For CrCo2CuO4 (C2/m), the goal is a density of 6.23 g/cm³, with a tolerance of 0.01 g/cm³. The setting to vary is the biaxial strain in the (001) plane, and each run is a PBEsol calculation in VASP. The available runs cover -1, -0.5, 0, +0.5 and +1 % and nothing in between.

A first run at 0 % returns 6.21 g/cm³.

It is known that stretching a crystal usually lowers its density. With the current value too low, the search moves to -0.5 % and obtains 6.24 g/cm³. The value meets the target of 6.23 g/cm³ within the tolerance. The search is complete after two runs.